# Selection by elastic constant C11 among crystals of four elements

The elastic constant C11 of 11 crystals of four elements is computed candidate by candidate at the PET-OMat-S level in UPET until a value of 278.0 GPa within 10.0 GPa is obtained.

Earlier calculations provide the volume per atom of every candidate, and these values are collected below.

| candidate | structure | volume per atom (Å³) |
|---|---|---|
| Si3Ge2Sn2C3 | R3m | 17.1 |
| LiMgCdPd | F-43m | 17.3 |
| Ba2LuNbO6 | Fm-3m | 15.1 |
| Hf2NbMoN4 | P3m1 | 11.4 |
| Li2ScVRh4 | R-3m | 13.9 |
| La2CuRuSb4 | P-4m2 | 25.4 |
| Zn2NiAuGe2 | R3m | 17.2 |
| KBaTi2O6 | Fm-3m | 12.8 |
| Ti2VCN2 | P3m1 | 9.5 |
| CrInFeO4 | R3m | 12.6 |
| In4As2PN | R3m | 25.2 |

In previous results for crystals of four elements, the volume per atom and the elastic constant C11 tend to move in opposite directions, so a larger volume per atom is taken to indicate a lower elastic constant C11 when candidates are selected.

A value of 92.3 GPa is obtained for In4As2PN, the first candidate. As the result is too low, LiMgCdPd is calculated next, its volume per atom of 17.3 Å³ being smaller. It yields 73.8 GPa. Against the rule of thumb, LiMgCdPd gives a value further from the target. The volume per atom is therefore not the only relevant factor, and further candidates are examined. As the result is too low, Ti2VCN2 is calculated next, its volume per atom of 9.5 Å³ being smaller. It yields 473.8 GPa. From a straight line through the two most recent results, a volume per atom of about 13.3 Å³ is expected to meet the target. KBaTi2O6 (12.8 Å³) comes closest among those left and gives 277.0 GPa. This result is within the tolerance, so this crystal was identified as the one sought.